TlGaTe2 (I4/mcm): pressure needed for a given volume per atom

TlGaTe2 (I4/mcm), volume per atom. Want 24.0 Å³, within 0.5 Å³. Will scan pressure. PBEsol calculations in the unnamed plane-wave code. We can compute at 0, 9, 22.5 and 30 GPa and at no other settings.

Initial setting 0 GPa. Got 29.5 Å³.
So far the value is too high. We know that pressure lowers the volume per atom. That points to 9 GPa, which gives 24.3 Å³.
This is within the tolerance of the target. The search ends.